This entry searches for the share of Ga replaced by Al at which Ga2SbAs (P3m1) has a volume per atom of 25.842 Å³, within 0.020 Å³. All runs use PET-MAD-S 1.6 in UPET 0.3.1. Runs are available only at 0, 12.5, 50, 75 and 100 %.

Starting at 12.5 % gives 25.923 Å³. That is too high. One run does not show which way to go. A second run is made at 50 %. It gives 25.981 Å³.

Moving in that direction does not help. At 0 %, on the other side, the result is 25.854 Å³. That is close enough to 25.842 Å³. Search done after three runs.

All runs are listed below in the order in which they were made.

```
share replaced (%)	volume per atom (Å³)
12.5	25.923
50	25.981
0	25.854
```